Problem: which of 8 crystals of three elements has a minimum direct gap of 3.57 eV, within 0.10 eV? We calculate the minimum direct gap one candidate at a time, with PBE+D3 in ABINIT. Before these calculations, all structures had been relaxed with PBE+D3(BJ). For all candidates, the mean atomic mass is known in advance. The values are as follows.

```
candidate         mean atomic mass (u)
As2Te2Se (R-3m)                   96.8
LiH2N (Fddd)                       5.7
Ga2TeSe (R3m)                     86.5
Sn2Se3S (P3m1)                    84.4
SnSeS (P3m1)                      76.6
LiH2N (I-4)                        5.7
LiH2N (P4_2/ncm)                   5.7
BiSbS3 (R3m)                      85.4
```

Earlier results for crystals of three elements show a trend. Those with a higher mean atomic mass mostly have a smaller minimum direct gap. We use this to guide the choice.

We start with Sn2Se3S. The calculation gives 0.92 eV. We are below the target. We therefore move to a lower mean atomic mass. The candidate LiH2N (Fddd) has 5.7 u and gives 3.55 eV. The value matches the target within the tolerance. This crystal is the one sought, found after two runs.